Which of 10 crystals with the half-Heusler structure has a minimum optical phonon frequency of 262.91 cm⁻¹, within 6.00 cm⁻¹? The minimum optical phonon frequency is calculated with LDA in GPAW 26.7.0, one candidate at a time.

The table below lists the candidates together with their bulk modulus, as obtained in earlier calculations.

| candidate | bulk modulus (GPa) |
|---|---|
| HfNiGe | 170.87 |
| YCdPb | 57.94 |
| ZrPtGe | 167.55 |
| ScRhS | 144.84 |
| LuPdSb | 113.59 |
| TiCoAs | 194.16 |
| LuHgSn | 70.55 |
| TiCoBi | 150.49 |
| ZrCoP | 194.73 |
| ZnGaAu | 109.88 |

For crystals with the half-Heusler structure, a higher minimum optical phonon frequency has mostly been found together with a higher bulk modulus in earlier results, and candidates are chosen on this basis.

A first calculation is made for ZrCoP, giving 272.28 cm⁻¹. Too high a value calls for a lower bulk modulus, and TiCoAs, with 194.16 GPa, is calculated next, yielding 265.67 cm⁻¹. The crystal looked for is thus identified, its result matching the target of 262.91 cm⁻¹.